### Target minimum direct gap for AlP (zinc blende): search over strain along [001] under uniaxial stress

At which strain along [001] under uniaxial stress does the minimum direct gap of AlP (zinc blende) come to 3.98 eV, within 0.01 eV? Calculations with r2SCAN+D4 in VASP are used to answer this. Calculations are available only at the following settings: 0, +0.8, +1.6 and +2.4 %.

Starting at +2.4 %, the calculation returns 3.88 eV. The first run used the extreme setting at one end of the available range, and its value was already too low. Only settings on one side of it could therefore raise the value, and the next run used +1.6 %, which gave 3.93 eV. A straight line through the last two runs reaches the target at about +0.80 %. The nearest available setting is +0.8 %, which gives 3.98 eV. The deviation from the target is within the tolerance. The search therefore ends.